### Search over share of S replaced by Te for the target lattice parameter a of ZnS (zinc blende)

This search looks for the share of S replaced by Te at which the lattice parameter a of ZnS (zinc blende) comes to 5.80 Å, within 0.03 Å, using Stillinger-Weber in LAMMPS. Only the settings 0, 25, 50, 75 and 100 % are available for runs.

At 100 %, the first calculation yields 6.10 Å.

An extreme setting gives the first value, and that value is too high. The search therefore continues on the one remaining side with 50 %, which returns 5.79 Å. The result matches the target of 5.80 Å within the tolerance, and the search stops after two runs.